Searching crystals that contain copper for a target elastic constant C44

The question is which of 8 crystals that contain copper comes within 3 GPa of an elastic constant C44 of 16 GPa. Calculations with PET-OMat-S in UPET 0.3.1 check one candidate at a time.

The volume per atom of each candidate is known from earlier calculations and appears below.

\begin{tabular}{lrr}
\hline
candidate & structure & volume per atom (Å³) \\
\hline
AlCuPd2 & I4/mmm & 13.93 \\
TiCuAg & P3m1 & 15.66 \\
Ni2CuSn & P-6m2 & 15.32 \\
MnCuPt & P3m1 & 14.10 \\
Mg2AlCuTe4 & I-42m & 31.15 \\
NaLi2ZrCuSe4 & P-42m & 26.71 \\
Al3NiCuIr & P4mm & 13.02 \\
AlInCo2Cu2 & P-6m2 & 13.47 \\
\hline
\end{tabular}

For crystals that contain copper, earlier results link a larger volume per atom to a lower elastic constant C44 in most cases. The search uses this to pick candidates. The candidate MnCuPt goes first and gives 49 GPa. The result exceeds the target. We move to a larger volume per atom and pick TiCuAg (15.66 Å³), which gives 42 GPa. That is too high, so the next candidate has a larger volume per atom: NaLi2ZrCuSe4, at 26.71 Å³. It gives 6 GPa. No candidate is left to try in the range that matters. The rule guiding the search, together with the results so far, puts the volume per atom of the wanted crystal between 15.66 Å³ and 26.71 Å³. The closest value so far is 6 GPa, for NaLi2ZrCuSe4. The search ends here.